At what pressure does VRuBi2O6 (P4/mmm) get a density of 9.32 g/cm³, within 0.03 g/cm³? Calculations with SevenNet-l3i5 in SevenNet answer that. Runs were only possible at 0, 4, 8 and 12 GPa, so the answer is limited to those points.

I began at 0 GPa and got 8.93 g/cm³. Given that pressure raises the density and that the result is too low, 8 GPa is next. That run returned 9.31 g/cm³. That matches 9.32 g/cm³ within tolerance, so the search is done.